# Searching crystals of space group P2_1 for a target density

Which of 12 crystals of space group P2_1 has a density of 7.85 g/cm³, within 0.20 g/cm³? We calculate the density for one candidate at a time, with CHGNet 0.3.0 in the chgnet package. We already know the mean atomic mass for each candidate:

```
candidate,mean atomic mass (u)
NiPtSi2,77.49
SiGeO4,27.45
ScTaO4,48.32
YTaO4,55.64
CrMoSi2,51.03
Mn2SiGe,52.65
LiFeP2O7,21.52
ZrHfO4,55.62
Mn2AlAs,52.95
Hf2S3O,78.19
Ni4Si3Ge,48.96
Co2SiGe,54.65
```

Earlier results for crystals of space group P2_1 show that those with a higher mean atomic mass mostly have a higher density. We use this to guide the choice.

First we calculate ScTaO4. We get 7.15 g/cm³. The result lies below the target. The next candidate needs a higher mean atomic mass. We take Co2SiGe (54.65 u) and get 7.80 g/cm³. This is the crystal we are looking for, so the search ends.